## Crystals of space group I4mm: search by shear modulus

This page follows a search among 9 crystals of space group I4mm for a shear modulus of 37.5 GPa, within 6.0 GPa. Each candidate gets its own PET-MAD-S 1.6 calculation in UPET 0.3.1. For each candidate, we already know the volume per atom from previous calculations. The table collects these values.

```
candidate	volume per atom (Å³)
AlGaInAs3	21.622
HfTi2CN2	10.576
AlWBi	18.674
ScAlGaN3	9.729
Ba2SrSc2S6	27.249
Hf2TiC2N	11.518
Ti3Cu4W	13.962
ScIrSi3	16.068
Cs2TeICl5	35.432
```

Among crystals of space group I4mm, a larger volume per atom mostly goes with a lower shear modulus, according to earlier results. This guides which candidate we try.

The first candidate is Cs2TeICl5, and its shear modulus comes out as 6.0 GPa.

Since the value is too low, we try Ba2SrSc2S6, which has a smaller volume per atom (27.249 Å³). It gives 23.4 GPa.

A straight line through the last two results puts the target at a volume per atom of about 20.618 Å³. Of the crystals left, AlGaInAs3 comes nearest, with 21.622 Å³. It gives 37.6 GPa.

So this crystal is the one we look for, found after three runs.